Using PBE in Quantum ESPRESSO, I went through 10 point defects in crystals that contain silicon one at a time to find one with a substitution energy of 2.0 eV, allowing 0.3 eV. Values of change in volume per atom for all candidates were available from earlier calculations, as follows:

| candidate | crystal structure | defect | change in volume (%) |
|---|---|---|---|
| Si2GeC | P6_3mc | N-doped, cell of 32 atoms | 0.59 |
| Si5GeN8 | Pm | Se-doped, cell of 28 atoms | 6.44 |
| WSiGe | I4mm | Mn-doped, cell of 27 atoms | -0.90 |
| Si5Ge | Imm2 | P-doped, cell of 30 atoms | -0.79 |
| Pd2Si | P-62m | Al-doped, cell of 27 atoms | 0.62 |
| ZrHfSi2O8 | I-4m2 | In-doped, cell of 48 atoms | 3.03 |
| Zr3Ti2Si3 | P6_3/mcm | Nb-doped, cell of 32 atoms | -0.92 |
| SiC | P6_3mc | B-doped, cell of 48 atoms | 0.91 |
| NiSi2 | fluorite | Mn-doped, cell of 24 atoms | -1.00 |
| Hf3Si3N8 | R3 | Ge-doped, cell of 28 atoms | 5.26 |

In earlier results for point defects in crystals that contain silicon, the substitution energy was mostly higher when the change in volume per atom was larger, which I used to pick the next candidate. The search began with Al-doped Pd2Si, for which I got 0.0 eV. That was too low, so I took a crystal with a larger change in volume per atom next: In-doped ZrHfSi2O8, with a change in volume per atom of 3.03 %. It gave 7.9 eV. From a linear estimate based on the last two results, the target corresponded to a change in volume per atom of roughly 1.23 %. The closest remaining candidate was B-doped SiC, at 0.91 %, which gave 2.1 eV. The result was within the tolerance, so the search among the crystals ended here after three runs.